Target: a mean nearest-neighbour distance of 2.61 Å ± 0.01 Å for In5Sb2P3 (Cm). Parameter varied: share of In replaced by Al. Method: PET-MAD-S 1.6, UPET. Calculations can be carried out at the following settings only: 0, 40, 60, 80 and 100 %.

The first run is made at 60 % and gives 2.48 Å. With the result below the target and only one point available, a probe at 0 % follows and yields 2.61 Å. This is within the tolerance, and the search ends.